Which strain along [1-100] under uniaxial stress gives Ba3Si6N2O12 (P-3) a volume per atom of 13.94 Å³? A result within 0.01 Å³ counts as a hit. Runs are made with r2SCAN in VASP 6.6.1. Only a fixed set of settings is available. These are -2, -1, 0, +1 and +2 %.

At 0 %, the first run gives 13.81 Å³. So far the result is too low. Since stretching a crystal usually gives it more volume, we move to +1 %. The result is 13.88 Å³.

A linear estimate from the last two runs points to about +1.9 %. We take the nearest setting, +2 %. The result is 13.95 Å³. The result agrees with 13.94 Å³ within the tolerance. The search ends after three runs.